### How to screen crystals of space group Imm2 for a target maximum zone-centre phonon frequency without LO shift

Using PET-OMAD-S+D3(BJ) in UPET, we will calculate the maximum zone-centre phonon frequency without LO shift of 12 crystals of space group Imm2 one by one until we find one at 382.19 cm⁻¹, allowing a deviation of 10.00 cm⁻¹.

From earlier calculations we already know the bulk modulus of each candidate. The table lists them.

\begin{tabular}{lr}
\hline
candidate & bulk modulus (GPa) \\
\hline
Ga5As2P3 & 78 \\
ZnCdHgS3 & 70 \\
Ga5As3P2 & 75 \\
GaIn2Sb2As & 52 \\
Al3AsP2 & 82 \\
Al3SbAsP & 71 \\
Zn2CdHg2Te5 & 49 \\
Al5As2P3 & 81 \\
GaB2Sb2As & 93 \\
GaIn2Sb3 & 47 \\
Ga2In3AsP4 & 72 \\
ZnHg2Te3 & 48 \\
\hline
\end{tabular}

Since earlier results for crystals of space group Imm2 show that a higher bulk modulus mostly comes with a higher maximum zone-centre phonon frequency without LO shift, the bulk modulus gives us a hint about where to look. Starting with GaIn2Sb3, the calculation yields 213.59 cm⁻¹. Because the result is too low, we choose ZnCdHgS3, whose bulk modulus of 70 GPa is higher. Its result is 308.37 cm⁻¹. A straight line through the last two results puts the target at a bulk modulus of about 88 GPa. Among the crystals left, GaB2Sb2As comes nearest (93 GPa), and it gives 631.54 cm⁻¹. Using a straight line through the two latest results, the estimate is a bulk modulus of about 75 GPa. Of the candidates left, Ga5As3P2 (75 GPa) is closest, and its result is 372.31 cm⁻¹. This crystal matches the target, which ends the search after four runs.